The formation energy of crystals of space group Pm that contain selenium and the selection of a candidate

We looked for a crystal with a formation energy of −0.1847 eV/atom, within 0.0200 eV/atom, among 11 crystals of space group Pm that contain selenium. Each candidate was calculated in turn with LDA in SIESTA 5.4.2. For each candidate, the mean nearest-neighbour distance was available from previous calculations, as the table shows.

<table>
<tr><th>candidate</th><th>mean nearest-neighbour distance (Å)</th></tr>
<tr><td>Mo2Te3Se</td><td>2.658</td></tr>
<tr><td>TaSn3Te3Se5</td><td>2.716</td></tr>
<tr><td>GeSnSe3S</td><td>2.568</td></tr>
<tr><td>TaPtSeS3</td><td>2.414</td></tr>
<tr><td>Mo4Te2Se3S3</td><td>2.480</td></tr>
<tr><td>Sn4TeSeS6</td><td>2.624</td></tr>
<tr><td>Ge2Sb4Te7Se</td><td>2.952</td></tr>
<tr><td>Nb2Bi2Te3Se5</td><td>2.668</td></tr>
<tr><td>NbMo3Se5S3</td><td>2.451</td></tr>
<tr><td>TaW3Te3Se5</td><td>2.590</td></tr>
<tr><td>GeSnSe2S2</td><td>2.533</td></tr>
</table>

For crystals of space group Pm that contain selenium, earlier work had found that the formation energy tended to be higher when the mean nearest-neighbour distance was larger. This served as a guide in choosing candidates.

1. A first calculation, for Mo2Te3Se, gave a formation energy of −0.3356 eV/atom.
2. The value lay below the target. The next candidate therefore had a larger mean nearest-neighbour distance: TaSn3Te3Se5, with 2.716 Å, which gave −0.1820 eV/atom.

This crystal was therefore the one sought, and the search ended after two runs.